**Adjusting the pressure to obtain the required mean nearest-neighbour distance in LiZnF3 (Cmcm)**

For LiZnF3 (Cmcm), the pressure is sought at which the mean nearest-neighbour distance equals 2.023 Å within 0.002 Å. The search uses MACE-MPA-0 as implemented in MACE. The set of permitted settings is limited to 0, 4, 8 and 16 GPa, and any run must use one of these.

Starting at 0 GPa yields 2.031 Å. It is known that pressure usually brings the atoms closer together. With the present value too high, the search therefore moves to 8 GPa, which returns 2.009 Å.

A straight line through the last two runs reaches the target at about 2.9 GPa. The nearest available setting is 4 GPa, which gives 2.022 Å. This is within tolerance of the target, so the search ends here.

A summary of the runs, in the order in which they were undertaken, is given in the following table.

\begin{tabular}{lr}
\hline
pressure (GPa) & mean nearest-neighbour distance (Å) \\
\hline
0 & 2.031 \\
8 & 2.009 \\
4 & 2.022 \\
\hline
\end{tabular}